The task is to find a crystal with a density of 6.285 g/cm³, within 0.300 g/cm³, among 16 crystals of two elements. Each candidate is calculated separately with AM05 in SIESTA 5.4.2.

We know the mean atomic mass of all candidates beforehand. It is given in the table.

| candidate | structure | mean atomic mass (u) |
|---|---|---|
| Al2Ru | Fddd | 51.7 |
| TiNi | WC type | 53.3 |
| BaSe | rock salt | 108.2 |
| VC | rock salt | 31.5 |
| VO2 | rutile | 27.6 |
| Na3N | P6/mmm | 20.7 |
| WSi2 | I4/mmm | 80.0 |
| GaCo | CsCl type | 64.3 |
| InCu5 | P-62m | 72.1 |
| LaIn3 | Cu3Au type | 120.8 |
| SiGe | P1 | 50.4 |
| Mg2Si | antifluorite | 25.6 |
| Si2Ge | Fddd | 42.9 |
| SrHg | CsCl type | 144.1 |
| Bi3Sb | Cm | 187.2 |
| Ta3Mo | P4/mmm | 159.7 |

In earlier results for crystals of two elements, the mean atomic mass and the density mostly rise together, so a higher mean atomic mass points to a higher density. This rule informs the choice.

1. We begin with VO2, which gives 4.766 g/cm³.
2. Since the value is too low, the next candidate should have a higher mean atomic mass. For SiGe (50.4 u), the result is 4.320 g/cm³.
3. With SiGe, the search moves away from the target. The mean atomic mass clearly does not account for everything. We proceed nonetheless. The next candidate, InCu5, has a higher mean atomic mass of 72.1 u, since the last result was too low. It gives 9.330 g/cm³.
4. By a linear estimate from the last two results, the target corresponds to a mean atomic mass near 58.9 u. The closest remaining candidate is GaCo (64.3 u), which yields 9.276 g/cm³.
5. The result exceeds the target. We therefore turn to Al2Ru, whose mean atomic mass of 51.7 u is lower. Its value is 6.250 g/cm³.

This lies within the tolerance. This crystal is the one that was sought.